Which of 9 crystals that contain barium has a volume per atom of 47.4 Å³, within 0.3 Å³? We calculate the volume per atom for one candidate at a time, with PET-MAD-S 1.6 in UPET. For each candidate, the table shows its known mean atomic mass.

```
candidate   structure  mean atomic mass (u)
BaC2           I4/mmm                  53.8
BaCdPF         P4/nmm                  74.9
BaI2         fluorite                 130.4
BaSrMg4P4       P-3m1                  44.6
Ba2BrClF2      P2_1/m                  71.3
BaYSe2F        P4/mmm                  80.6
Ba2LiPtAs2      P-6m2                 104.4
Ba2SrS3          Immm                  76.4
BaPbBiSbS6         Cm                  86.8
```

Earlier results give a useful hint, at least for crystals that contain barium. The mean atomic masses and volumes per atom mostly move together. So a candidate with a higher mean atomic mass likely has a larger volume per atom. First up is Ba2LiPtAs2, with a volume per atom of 26.3 Å³. That falls short. Next is BaI2, whose mean atomic mass is higher at 130.4 u. The calculation yields 47.6 Å³. The result is within the tolerance of the target value. This crystal is the answer.